Searching crystals of space group P-6m2 for a target density

Which of 10 crystals of space group P-6m2 has a density of 4.73 g/cm³, within 0.20 g/cm³? We answer this one candidate at a time. Each calculation uses PBEsol in VASP.

For every candidate, the mean atomic mass is already known. It is listed below.

```
candidate   mean atomic mass (u)
Mg2MoAs2F                   52.2
Al6CoAg                     41.1
HfTiNi6                     72.3
AlGaMo4C2                   63.1
Ti4AlCdC2                   44.4
Ca2Sc2As2C                  47.4
MnMo3P4                     58.3
AlInSn4P2                   84.8
Sc2ZnGeN4                   35.5
Ga6AgIr                     89.8
```

The choice rests on earlier results for crystals of space group P-6m2. There, a higher mean atomic mass mostly comes with a higher density.

1. The first calculation is for Ga6AgIr. It yields 8.71 g/cm³.
2. This is too high. So a crystal with a lower mean atomic mass comes next. That is MnMo3P4, with a mean atomic mass of 58.3 u. It gives 7.17 g/cm³.
3. The result lies above the target. So we move to a lower mean atomic mass. Sc2ZnGeN4, with 35.5 u, gives 4.85 g/cm³.

This matches the target of 4.73 g/cm³. The crystal sought is found after three runs.